# Search for a target electronic permittivity in a set of crystals of three elements

This brief records a search among 13 crystals of three elements for an electronic permittivity of 2.2 (tolerance 0.1). Each candidate is calculated in turn with VASP 6.6.1 at the PBEsol level.

Values of the band gap, known from earlier calculations, are listed for all candidates below.

```
candidate  structure  band gap (eV)
LuInO3           R-3          2.613
Na2PtF6        P-3m1          2.261
Rb3KH4         Pm-3m          2.391
RbAuBr4       P2_1/c          1.459
Si5SnN8         R-3m          2.409
CsRbCl2        P-3m1          4.870
CaMgF4        P4/mmm          6.215
Ga2SiS         I-42d          1.317
RbScO2          R-3m          3.244
TiGeO4          P321          3.743
NaHS          Pmc2_1          3.034
BaTiO3          Amm2          2.098
NaLi3Cl4       Pm-3m          5.818
```

Previous calculations on crystals of three elements show that a lower electronic permittivity is mostly found together with a larger band gap. The next candidate is chosen with this in mind.

NaHS is calculated first. Its electronic permittivity is 2.7. The last value being too high, RbScO2 follows, with a larger band gap of 3.244 eV. It returns 4.1. Against expectation, RbScO2 gives a value further from the target. Band gap evidently does not decide the outcome alone, and the search proceeds. Being too high, the last result points to a larger band gap. CsRbCl2, with 4.870 eV, is calculated next and gives 2.5. The result is too high, so a crystal with a larger band gap is taken next: NaLi3Cl4, with a band gap of 5.818 eV. It gives 2.9. NaLi3Cl4 does not follow the expected trend: its result lies further from the target. This shows that band gap is not all that counts. The search continues. Since the value exceeds the target, the next candidate has a larger band gap. This is CaMgF4 (6.215 eV), which yields 2.2. Since the value is sufficiently close to the target of 2.2, this is the crystal that was being looked for. The search required five runs.